## Setting the mean nearest-neighbour distance of ZrHf2S6 (single layer) through the share of S replaced by Se

Calculations with PET-MAD-S 1.6 in UPET are used to find at which share of S replaced by Se the mean nearest-neighbour distance of ZrHf2S6 (single layer) comes to 2.6694 Å, within 0.0060 Å. The choice of setting is limited to 0, 16.7, 58.3, 91.7 and 100 %.

At 0 %, the first run gives 2.5475 Å. The search started at an end of the range. That result is too low. The remaining settings all lie on one side. We run 58.3 % next and obtain 2.5959 Å. That moved toward the target but fell short. At 91.7 %, further on, the result is 2.6435 Å. We go further in the same direction, to 100 %. The result is 2.6718 Å. The target is met within the tolerance, and the search is complete. The exact target of 2.6694 Å lies at about 99.30 %, by interpolation between runs.